Calculations with PET-OMat-S in UPET 0.3.1 were used to find at which strain along [100] under uniaxial stress the volume per atom of Nb2WMo2 (I4/mmm) came to 16.65 Å³, within 0.02 Å³. Only -4.5, -3, -1.5 and 0 % were available as settings for the runs.

The first calculation was done at 0 % and gave 16.77 Å³.

The last value was too high. The next setting, -1.5 %, was taken from the side indicated by the fact that stretching a crystal usually gives it more volume, and the run gave 16.66 Å³. This met the target within the tolerance. In all, two runs were made.